The task is to find the biaxial strain in the (0001) plane that brings the density of TiTaWC3 (P3m1) to 12.04 g/cm³, within 0.01 g/cm³. Each run uses PBEsol in VASP. Only the settings -1.5, -1, -0.5 and 0 % are available for this search.

The first run, at -1.5 %, gives 12.19 g/cm³. So far the result is too high, and stretching a crystal usually lowers its density. The next run therefore uses -1 % and yields 12.11 g/cm³. A straight line through the two latest results meets the target near -0.56 %. The closest available setting is -0.5 %, which gives 12.04 g/cm³. With this result inside the tolerance, the search concludes after three runs.